**Looking for a crystal with a chosen band gap among crystals that contain zinc**

I tried to identify which of 15 crystals that contain zinc has a band gap matching 1.967 eV within 0.060 eV. For this I ran PBE calculations in GPAW, one candidate at a time. The table below lists the formation energy of each candidate, taken from earlier calculations.

| candidate | structure | formation energy (eV/atom) |
|---|---|---|
| Zn4Hg5Te6S3 | P1 | −0.3125 |
| ZnHgSe2 | R-3m | −0.2284 |
| Zn2Cd3HgS6 | P3m1 | −0.6054 |
| Ca3Zn6Bi2As3P | P31m | −0.5083 |
| Zn5HgS6 | P3m1 | −0.6952 |
| MgZn6CdO8 | Imm2 | −1.4830 |
| Mn3Zn2CdTe6 | P312 | −0.0980 |
| Zn4Te2SeS | P4/mmm | −0.2451 |
| Cs3K3ZnSe4 | P6_3mc | −1.0561 |
| ZnSnTe2 | I4/mcm | 0.0741 |
| ScZn2CuS4 | I-42m | −0.9825 |
| ZnCd5Se5S | Pm | −0.6317 |
| MgZn | CsCl type | −0.0680 |
| MgZn2SiO5 | P4/nmm | −2.0596 |
| ZnCdHg4Te6 | C2 | −0.2029 |

I chose the next candidate based on earlier results for crystals that contain zinc, where a higher formation energy usually comes with a smaller band gap.

The first candidate I calculated was Zn5HgS6, and its band gap came out as 0.911 eV. To bring the result up, I went to MgZn6CdO8, which has a lower formation energy (−1.4830 eV/atom). Its result was 0.870 eV. The result for MgZn6CdO8 moved away from the target, against the rule of thumb, so the formation energy is clearly not all that matters. I continued the search anyway. Because the result was too low, I looked for a lower formation energy and chose MgZn2SiO5 at −2.0596 eV/atom. I got 1.934 eV. I took this crystal as the answer, having made three runs.